# Screening of crystals with the zinc-blende structure for a prescribed band gap

Sought is the crystal among 13 crystals with the zinc-blende structure with a band gap of 0.9 eV, within 0.1 eV. The band gap is calculated one candidate at a time with r2SCAN+rVV10 in the unnamed plane-wave code.

For each candidate, the known mean atomic mass is given in the following table.

| candidate | mean atomic mass (u) |
|---|---|
| KI | 83.00 |
| GaN | 41.87 |
| BaTe | 132.47 |
| PbS | 119.63 |
| RbBr | 82.69 |
| AlAs | 50.95 |
| MgS | 28.18 |
| PbTe | 167.40 |
| NaH | 12.00 |
| MgSe | 51.64 |
| BN | 12.41 |
| InP | 72.90 |
| AlN | 20.49 |

In choosing among the candidates, use is made of the observation that, for crystals with the zinc-blende structure, a higher mean atomic mass mostly goes with a smaller band gap. The search starts with AlN, for which 3.9 eV is obtained. Too high. A higher mean atomic mass is chosen next, that of PbS (119.63 u), which yields 0.9 eV. With two runs made in total, this crystal is identified as the one sought.